This section searches 12 crystals of four elements for a volume per atom of 13.425 Å³ within 0.100 Å³. Each candidate is calculated in turn with SevenNet-l3i5+D3(BJ) in SevenNet.

For all candidates, the mean atomic mass is known in advance, as the following table shows.

| candidate | mean atomic mass (u) |
|---|---|
| YScSi2O7 (C2) | 27.46 |
| YScInN3 (Imm2) | 48.45 |
| AlGaInN3 (Imm2) | 42.26 |
| ScInCu2O4 (C2/m) | 43.86 |
| Zn3AlGaO6 (R3m) | 35.35 |
| HfZn2SiO6 (R3) | 43.33 |
| Sr2ScTaO6 (P4/mmm) | 49.71 |
| Cs2Sn2I3Br3 (Cmmm) | 112.37 |
| GdY3Sc4O12 (Pm) | 39.79 |
| ScAlInN3 (Imm2) | 38.13 |
| Zn2GeSnO6 (R3) | 41.81 |
| Mg2ZrHfO6 (P4/mmm) | 41.43 |

Earlier results establish a rule that holds for crystals of four elements: the mean atomic mass and the volume per atom mostly rise together. This rule steers the search.

1. The search starts at Zn2GeSnO6, whose volume per atom is 10.649 Å³.
2. Since the result is too low, the next candidate has a higher mean atomic mass. We choose YScInN3 (48.45 u) and obtain 12.864 Å³.
3. From a linear estimate through the last two results, the target lies at a mean atomic mass of about 50.13 u. The closest remaining crystal, Sr2ScTaO6 (49.71 u), gives 13.422 Å³.

The result matches the target within the tolerance, which identifies this crystal as the one sought.